To locate the biaxial strain in the (100) plane giving a density of 6.458 g/cm³ (within 0.009 g/cm³) for Ti2NbVN4 (C2/m), a series of PBEsol calculations was run in Quantum ESPRESSO 7.5. The grid of settings comprised -0.8, 0, +0.8 and +1.6 % only.

A first calculation was made at 0 % and gave 6.513 g/cm³.

The run so far had given a value that was too high. The next setting, +0.8 %, was taken on the side indicated because stretching a crystal usually lowers its density. It yielded 6.455 g/cm³.

This lay close enough to the target of 6.458 g/cm³, and the search stopped after two runs.

Between the runs, interpolation gave about +0.759 % as the setting for exactly 6.458 g/cm³.